**Picking one of the crystals that contain boron by its minimum direct gap**

This page tracks a search through 14 crystals that contain boron for a minimum direct gap of 6.7 eV within 0.3 eV, with each candidate calculated separately in VASP at the r2SCAN level. Before these calculations, all structures were relaxed with PBE. Below, each candidate is shown with its mean atomic mass, known beforehand.

| candidate | structure | mean atomic mass (u) |
|---|---|---|
| B4P3N | P-43m | 19 |
| InB2N3 | Cm | 30 |
| MgCdB4C4 | P2/m | 23 |
| Ga2InBN4 | Cm | 40 |
| AlInB2N4 | P3m1 | 27 |
| KBH4 | F-43m | 9 |
| TaBC2 | R3m | 54 |
| Y4Sc2InBN8 | Pm | 43 |
| Al2B2PN3 | Cm | 19 |
| InBPN | R3m | 43 |
| B2PN | P3m1 | 17 |
| Ga3In4BN8 | Pm | 49 |
| NaBF4 | Cmcm | 18 |
| Al2In2BN5 | R3m | 36 |

Since earlier results for crystals that contain boron show that those with a higher mean atomic mass mostly have a smaller minimum direct gap, we let the mean atomic mass guide which candidate comes next.

For Y4Sc2InBN8, the first candidate, the calculation yields 1.5 eV.

Below target. A candidate with a lower mean atomic mass is taken: B2PN, mean atomic mass = 17 u, giving 1.1 eV.

The result for B2PN moved away from the target, against the rule of thumb, so the mean atomic mass is clearly not all that counts. The search continues. Because the result is too low, we choose KBH4 next, whose mean atomic mass of 9 u is lower. Its value is 6.8 eV.

With this result the search is complete, as this crystal is the one we set out to find.